Runs with PBE+D3(BJ) in SIESTA are used to find a crystal with an ionisation energy of 3.74 eV, within 0.10 eV. There are 10 films with (11-20) faces to choose from, and they are calculated one at a time. These calculations start from structures relaxed with r2SCAN. The band gap of each candidate is known from earlier calculations. The table lists these values.

```json
[
  {"candidate": "CaAgAs(11-20)", "crystal structure": "P6_3/mmc", "film": "4.4 Å", "band gap (eV)": 0.67},
  {"candidate": "CsCd4P3(11-20)", "crystal structure": "R-3m", "film": "10.9 Å", "band gap (eV)": 0.29},
  {"candidate": "MgZnSe2(11-20)", "crystal structure": "P3m1", "film": "6.2 Å", "band gap (eV)": 2.78},
  {"candidate": "GaAlAs2(11-20)", "crystal structure": "R3m", "film": "12.2 Å", "band gap (eV)": 1.03},
  {"candidate": "CaClF(11-20)", "crystal structure": "P6_3/mmc", "film": "3.9 Å", "band gap (eV)": 5.47},
  {"candidate": "CaSb2O6(11-20)", "crystal structure": "P-31m", "film": "5.3 Å", "band gap (eV)": 2.34},
  {"candidate": "NaBiS2(11-20)", "crystal structure": "R-3m", "film": "8.1 Å", "band gap (eV)": 1.86},
  {"candidate": "In3AsP2(11-20)", "crystal structure": "P3m1", "film": "4.3 Å", "band gap (eV)": 1.84},
  {"candidate": "Al2AsP(11-20)", "crystal structure": "R3m", "film": "7.9 Å", "band gap (eV)": 1.31},
  {"candidate": "InB3Sb2P2(11-20)", "crystal structure": "R3m", "film": "9.3 Å", "band gap (eV)": 0.40}
]
```

For films with (11-20) faces, earlier results link band gap and ionisation energy. A higher value of one mostly comes with a higher value of the other. The choice of candidates follows this.

The search starts with InB3Sb2P2(11-20). The result is 4.68 eV. Too high a value calls for a smaller band gap. The next candidate is CsCd4P3(11-20), at 0.29 eV. The result is 3.69 eV. This is within the tolerance. This crystal is the one sought.